This memo tracks a search on NaLi7O4 (Cm). The biaxial strain in the (010) plane is varied until the volume per atom is 8.692 Å³ within 0.010 Å³. All runs use SevenNet-l3i5+D3(BJ) in SevenNet 0.13.0. We can run at -0.5, 0, +0.5 and +1 % and at no other setting.

At 0 %, the first calculation gives 8.629 Å³.

The last result was too low. The next step follows because stretching a crystal usually gives it more volume. It is +1 %, which gives 8.759 Å³.

A linear estimate puts the target near +0.48 %. The run at +0.5 %, the nearest available, gives 8.693 Å³.

This falls within the tolerance, and the search is done.